### Determination of the biaxial strain in the (001) plane at which WMo (Cmmm) attains a given mean nearest-neighbour distance

For WMo (Cmmm), the mean nearest-neighbour distance depends on the biaxial strain in the (001) plane. The aim is to find the setting that gives 2.684 Å within a tolerance of 0.006 Å, and PBEsol calculations in VASP are used for this. It is assumed that runs are possible at -4.5, -3, -1.5 and 0 % and at no other settings.

A starting value of 2.723 Å is obtained at 0 %. The next setting is fixed by the observation that stretching a crystal usually moves its atoms apart. As the present value is too high, the run is made at -3 %. It gives 2.641 Å. The linear estimate from the last two runs is about -1.4 %. Since -1.5 % is the nearest available setting, it is chosen, and it gives 2.682 Å. Since this lies within the tolerance, no further run is needed.

The table below lists the runs described above, in the order in which they were performed.

```
strain (%)  mean nearest-neighbour distance (Å)
0                                         2.723
-3                                        2.641
-1.5                                      2.682
```